# Which share of S replaced by Se gives InS (Pnnm) the wanted volume per atom?

Here I looked for the share of S replaced by Se that gives InS (Pnnm) a volume per atom of 25.48 Å³, allowing a deviation of 0.10 Å³. All runs used PBEsol in the unnamed plane-wave code. One thing to be aware of is that the setting cannot be varied freely. Runs are possible at 0, 25, 50, 75 and 100 % and at no other values.

The first run, at 50 %, gives 24.44 Å³. Too low so far. To see which way the value moves, a second run was made at 25 %, with the result 23.76 Å³. This took the result further from the target. The next run is therefore on the other side, at 100 %, giving 25.51 Å³. Since this is within the tolerance, the search is finished, with three runs in total. Exactly 25.48 Å³ would lie at about 98.6 %, judging by interpolation between the runs.